Finding a crystal with a given bulk modulus among crystals that contain carbon

One candidate at a time, the bulk modulus is calculated with PET-OMAD-S in UPET until one of 11 crystals that contain carbon gives 65 GPa within 8 GPa. Earlier calculations give the following formation energy for the candidates.

```
candidate   structure  formation energy (eV/atom)
GePb2C2           R3m                      0.8788
Nb4CN          P2_1/m                     -0.7522
TaMoC2          P-3m1                     -0.1966
HfTaC2           R-3m                     -0.9117
Zr3Ta2MoC6       P3m1                     -0.7346
Si4Ge2SnC3         Cm                      0.2367
Ti2VC2N         P-3m1                     -1.1891
NbGaC2          P-3m1                      0.3144
Ti2VCN2          I4mm                     -1.4029
TiSiC2           Ima2                     -0.0562
MgPbC2N4         C2/m                     -0.2677
```

The choice of candidate relies on earlier results for crystals that contain carbon, in which a higher formation energy mostly came with a lower bulk modulus.

1. First candidate: TiSiC2, with a bulk modulus of 182 GPa.
2. A higher formation energy should lower the result. Candidate GePb2C2 (0.8788 eV/atom) gives 70 GPa.

GePb2C2 meets the target with 70 GPa, after two runs.